# Pressure as a handle on the band gap of Sc2SiGeO7 (Cm)

Which pressure gives Sc2SiGeO7 (Cm) a band gap of 4.63 eV, within 0.02 eV? Calculations with PBE in VASP 6.6.1 will tell us. Before guessing, remember that the setting can only be 0, 4, 8 and 12 GPa, because those are the runs we are able to do.

The first run, at 12 GPa, gives 4.76 eV. Look at where we started: an end of the range, and the value was already too high. Only one direction is left, so we go to 8 GPa, which gives 4.63 eV. Close enough to 4.63 eV, and the search ends after two runs.